For GaInHgSe4 (Aem2), we looked for the pressure at which the lattice parameter c was 11.30 Å, give or take 0.01 Å. We ran PBEsol in GPAW at one setting after another. We could only run calculations at 0, 0.5, 1 and 2 GPa, so we limited the search to these settings.

Our first run was at 0 GPa. It gave 11.50 Å.

We were too high at this stage. Since pressure usually shortens the lattice parameters, we moved to 1 GPa, on the side that should correct this. That run gave 11.39 Å.

The last two runs defined a straight line, which met the target at about 1.82 GPa. We chose 2 GPa as the nearest setting, and it gave 11.30 Å.

The value lay within the tolerance, and the search was complete after three runs.